Calculations with PBE in VASP 6.6.1 are used to find at which biaxial strain in the (001) plane the in-plane stress of CdHgTeS (Pmm2) comes to 0.17 GPa, within 0.04 GPa. Runs could be performed at -1, -0.5, +0.5 and +1 % and at no other settings.

At +1 %, the first run yields 0.40 GPa.

Here the value was too high, and more stretching needs more tensile stress. The next setting chosen on that basis was +0.5 %, giving 0.20 GPa. The result falls within the tolerance, which concluded the search.